Search among 11 crystals that contain manganese for a density of 6.301 g/cm³, within 0.200 g/cm³. Each candidate is calculated separately with SevenNet-l3i5, using SevenNet. The candidates, with their known mean atomic mass:

| candidate | mean atomic mass (u) |
|---|---|
| BaCaMn2Bi4 (P4mm) | 140 |
| Ba2TiMnO6 (Fm-3m) | 47 |
| KMnS2 (C2/c) | 40 |
| MnFe3Co4P4 (Pm) | 49 |
| MnB (Pnma) | 33 |
| CsYMn2O6 (P-6m2) | 43 |
| Ti2MnCdO6 (R-3) | 36 |
| V2MnCuO7 (C2) | 30 |
| Mn4Hg2TeSe5 (P3m1) | 95 |
| MnBO3 (R-3c) | 23 |
| MnNiBi2 (P-3m1) | 133 |

For crystals that contain manganese, earlier results indicate that the density is mostly higher where the mean atomic mass is higher. The choice of candidates follows this trend.

The first candidate is MnBO3. Its density comes out at 3.973 g/cm³.

Too low, so a higher mean atomic mass is chosen: MnFe3Co4P4, at 49 u. Result: 7.357 g/cm³.

A line through the last two points meets the target at a mean atomic mass of about 41 u. KMnS2, with 40 u, lies closest and yields 2.743 g/cm³.

A straight line through the last two results puts the target at a mean atomic mass of about 47 u. Of the remaining candidates, Ba2TiMnO6 comes nearest (47 u). It gives 6.109 g/cm³.

The result is within the tolerance, so this is the crystal that was looked for.